This search looks for the biaxial strain in its plane giving Sb4Te3Se3 (single layer) a band gap of 0.345 eV, with a tolerance of 0.006 eV. Each run is an LDA calculation in GPAW 26.7.0. These runs used structures relaxed previously with PBE. We can run at -3, -1.5, 0 and +1.5 % and at no other settings.

We begin at 0 %, which gives 0.313 eV. The value is below the target. With only one point the direction is unknown, so we try +1.5 %, which gives 0.211 eV. That step made things worse, and the next run goes the other way, to -3 %. Result: 0.364 eV.

Since the results at -3 % and 0 % bracket the target, we try -1.5 %, which lies between them, and get 0.348 eV. That is within the tolerance of the target, so the search stops here after four runs. Between the runs, an interpolation puts the exact value of 0.345 eV at about -1.37 %.